Finding a crystal with a given band gap among crystals that contain tin

Using HSE06 in VASP 6.6.1, we calculate the band gap of 12 crystals that contain tin one at a time until we find one that reaches 3.3 eV within 0.2 eV. The geometries entering these calculations come from a prior relaxation with PBEsol. The mean atomic mass of each candidate is known beforehand and is listed below.

```
candidate       structure  mean atomic mass (u)
CdCuSn2O6              R3                 50.94
SiSn4                R-3m                100.58
TiSnO4             P6_3mc                 38.43
Si3GeSn2N8             Pm                 36.17
GeSn3Se4              R3m                 93.08
Sn3Se2S2              P-1                 82.60
Ti2SnO6              C222                 34.49
Cu2HgSnSe4          I-42m                 95.28
CuAg3Hg2Sn2Te8         C2                127.91
Cs2SnI5Br            I4mm                122.10
Ti2SnPbO6          P4/mmm                 51.76
HfSn3O8              C2/m                 55.22
```

Since earlier results for crystals that contain tin mostly pair a higher mean atomic mass with a smaller band gap, we can use the mean atomic mass to steer the search among these candidates.

Our first choice is Cs2SnI5Br, for which we obtain 0.9 eV. To raise the result, a candidate with a lower mean atomic mass is selected: Sn3Se2S2 (82.60 u), giving 0.0 eV. Contrary to the rule of thumb, Sn3Se2S2 took us further from the target, which shows that the mean atomic mass does not decide everything. The search goes on. Since the value is too low, the search turns to a lower mean atomic mass, choosing Ti2SnO6 (34.49 u). It gives 5.2 eV. A linear estimate from the last two results places the target near a mean atomic mass of 52.07 u. Among those left, Ti2SnPbO6 comes closest with 51.76 u, and the calculation gives 2.2 eV. By a linear estimate from the last two results, the target should lie at a mean atomic mass of about 45.43 u. The candidate left that comes nearest is CdCuSn2O6, with 50.94 u, and its result is 0.0 eV. The rule of thumb fails for CdCuSn2O6, whose result lies further from the target, and this reminds us that the mean atomic mass is not the only influence. We carry on with the search. As the last result is too low, we pick Si3GeSn2N8, whose mean atomic mass of 36.17 u is lower, and find 3.4 eV. Since this is within the tolerance of the target, this crystal is the one we were looking for.